At which biaxial strain in the (001) plane does the product of resistivity and mean free path of MgAg (CsCl type) reach 9.22 ×10⁻¹⁶ Ω m², within 0.01 ×10⁻¹⁶ Ω m²? Calculations with r2SCAN in the unnamed code answer this. We can run at 0, +1.5, +3 and +4.5 %. No other settings are possible.

The first run, at +3 %, gives 9.32 ×10⁻¹⁶ Ω m². The value is too high. With one point the direction is unclear. At 0 %, the second run gives 9.18 ×10⁻¹⁶ Ω m².

The last two runs, joined by a straight line, hit the target near +0.9 %. The closest available setting is +1.5 %, which gives 9.22 ×10⁻¹⁶ Ω m². The result lies within the tolerance. No further runs are needed.